Let us find, among 10 crystals of 5 elements, one whose volume per atom is 18.7 Å³ within 0.7 Å³. We calculate the candidates one by one with PBE in the unnamed code.

We already know the mean atomic mass of every candidate, as listed below.

| candidate | mean atomic mass (u) |
|---|---|
| AlGa2InSb3As (Cm) | 90.2 |
| YSc2Al2InN6 (P1) | 36.0 |
| LaAgPbTeO6 (F-43m) | 67.8 |
| NaLiNbSbO6 (R3) | 34.1 |
| Ba3Ca3GaBiO2 (P-4m2) | 84.3 |
| LaNbAlPbO6 (P4/nmm) | 56.2 |
| NbCrW2AsP (Pm) | 103.1 |
| In2Tl2CdAs4Se (R3m) | 112.9 |
| BaSrZrHfO6 (P2/m) | 59.1 |
| Mg2ZnCd3Se2S4 (P3m1) | 61.5 |

To choose the next candidate, we use a trend from earlier results for crystals of 5 elements: where the mean atomic mass is higher, the volume per atom is mostly larger too. The first candidate is Ba3Ca3GaBiO2. Its volume per atom comes out as 27.6 Å³. That's above the target. Next is LaNbAlPbO6, whose mean atomic mass is lower at 56.2 u, and it gives 12.5 Å³. A linear estimate from the last two results suggests a mean atomic mass of roughly 67.7 u. We take LaAgPbTeO6, whose mean atomic mass of 67.8 u is nearest, and get 14.7 Å³. At this point the exercise has a clear outcome. Following the rule, the wanted crystal should have a mean atomic mass from 67.8 u to 84.3 u, but no untried candidate lies in that interval. Of the crystals we did compute, LaAgPbTeO6 came nearest, with 14.7 Å³. In all, the search took three runs.